# Biaxial strain in the (001) plane required for a given mean nearest-neighbour distance of GaIn2P3 (I-4m2)

This search looks for the biaxial strain in the (001) plane that gives GaIn2P3 (I-4m2) a mean nearest-neighbour distance of 2.4607 Å, allowing 0.0010 Å. All runs are done in VASP with r2SCAN. The available settings are restricted to -3, -2, -1 and 0 %.

Starting point: 0 %, with a result of 2.4693 Å. So far the result is too high. It is known that stretching a crystal usually moves its atoms apart. The next setting is therefore −2 %, and it yields 2.4518 Å. Fitting a straight line to the last two results puts the target near −1.0 %. The run is made at −1 %, the nearest available setting, and gives 2.4606 Å. This is within the tolerance of the target, and the search stops after three runs.